The goal is the strain along [001] under uniaxial stress at which Zn2HgTe3 (P1) has a transverse strain of −0.752 %, to within 0.080 %. Runs use PBEsol in the unnamed plane-wave code. Runs are only possible at the settings -2.4, -1.2, +1.2 and +2.4 %.

Starting at +1.2 %, the result is −0.410 %.

The value so far is too high. Since a crystal that is stretched in one direction usually shrinks across it, the next setting is +2.4 %, which gives −0.807 %. This is within the tolerance, so the search ends.